For ZrHfCl8 (P2), the aim is a volume per atom of 28.508 Å³, within 0.060 Å³, and the biaxial strain in the (100) plane needed for it is sought through calculations with MACE-MPA-0+D3(BJ) in MACE 0.3.16. Runs could be performed at -1, 0, +1 and +2 % and at no other settings.

To begin with, a run at +2 % gives 28.960 Å³.

The value so far was too high. Since stretching a crystal usually gives it more volume, the next run moved to 0 %, which gave 28.089 Å³.

A straight line through the last two runs reaches the target at about +1.0 %. The nearest available setting is +1 %, which gives 28.514 Å³.

The result falls within the tolerance, which concluded the search.